A minimum direct gap of 1.279 eV, within 0.010 eV, was sought for B2SbAs (R3m) by varying the strain along [0001] under uniaxial stress. All runs were performed with PBEsol in Quantum ESPRESSO 7.5. Calculations can be performed only at the following settings: -3, -1.5, 0, +1.5 and +3 %.

Initially, a value of 1.427 eV was obtained at 0 %. The result exceeds the target. Since one run cannot indicate the direction, a further run was made at +3 %, which yielded 1.527 eV.

By a linear estimate, the target is reached at about -4.4 %. The run at the nearest setting, -3 %, yielded 1.276 eV. The target is thus reached at -3 %, with 1.276 eV.